**Finding a target density among crystals of 5 elements**

Which of 13 crystals of 5 elements has a density of 6.09 g/cm³, within 0.20 g/cm³? To find out, the density is calculated with PET-MAD-S 1.6+D3(BJ) in UPET for one candidate at a time. The table below gives the mean atomic mass of each candidate, which is known beforehand.

<table>
<tr><th>candidate</th><th>mean atomic mass (u)</th></tr>
<tr><td>Zn2Cd2TeSe2S (P31m)</td><td>84.1</td></tr>
<tr><td>AlGa4Sb3AsP (P1)</td><td>77.7</td></tr>
<tr><td>Mg2Cd2Te2SeS (Pmm2)</td><td>80.0</td></tr>
<tr><td>Cd2CuAg3Ge2Te8 (C2)</td><td>111.1</td></tr>
<tr><td>Zn2Cd2TeSe2S (P3)</td><td>84.1</td></tr>
<tr><td>Ga2In2SbAsP2 (Pm)</td><td>78.5</td></tr>
<tr><td>BiSbTeSeS (R3m)</td><td>113.9</td></tr>
<tr><td>ScAlGaInN4 (Pm)</td><td>39.1</td></tr>
<tr><td>CuH4C5SN3 (P2_1)</td><td>14.4</td></tr>
<tr><td>H2C9S2N2Cl2 (P-1)</td><td>16.1</td></tr>
<tr><td>Mg3CdTe2SeS (Pmm2)</td><td>68.9</td></tr>
<tr><td>Al2GaIn9Te3Se9 (P31m)</td><td>93.8</td></tr>
<tr><td>ZnCu2SnSe3S (P1)</td><td>72.5</td></tr>
</table>

The search is guided by a trend seen in earlier results for crystals of 5 elements, namely that those with a higher mean atomic mass mostly also have a higher density.

The first candidate is Mg2Cd2Te2SeS. Its density is 4.53 g/cm³. To raise the value, the next candidate is BiSbTeSeS, with a higher mean atomic mass, namely 113.9 u. Its result is 6.59 g/cm³. The linear estimate from the last two results is a mean atomic mass of about 105.7 u. Among the remaining crystals, Cd2CuAg3Ge2Te8, with 111.1 u, is nearest, and its value is 6.00 g/cm³. This crystal therefore meets the target of 6.09 g/cm³ within the tolerance, and the search ends after three runs.